Among 12 crystals that contain boron, I looked for one with an elastic constant C33 of 587 GPa within 20 GPa, calculating the elastic constant C33 with PET-OMat-S in UPET for one candidate at a time.

Table 1 lists the formation energy of each candidate, taken from earlier calculations.

| candidate | structure | formation energy (eV/atom) |
|---|---|---|
| AlIn2BAs4 | P3m1 | 0.013 |
| TaWB4 | P-6m2 | -0.460 |
| InBSbN | P3m1 | 0.146 |
| LaCeB8C4 | I4/mmm | -0.009 |
| CoPdB2 | I-4m2 | -0.123 |
| Fe5GeB2 | I4/mcm | -0.238 |
| CrFe4SiB2 | I4/mcm | -0.326 |
| GaIn2BBi4 | P3m1 | 0.379 |
| CaZrPt6B | P4mm | -0.846 |
| InBAs2 | P-4m2 | 0.188 |
| InAg2BSe4 | I-4 | -0.241 |
| NbGe2B | P3m1 | 0.313 |

Earlier results for crystals that contain boron show that those with a higher formation energy mostly have a lower elastic constant C33. I used this trend to guide the choice of candidates.

I began with CoPdB2 and found an elastic constant C33 of 257 GPa.

This is too low, so I turned to a crystal with a lower formation energy: TaWB4, whose formation energy is -0.460 eV/atom. It gave 570 GPa.

This crystal is therefore the one I was looking for.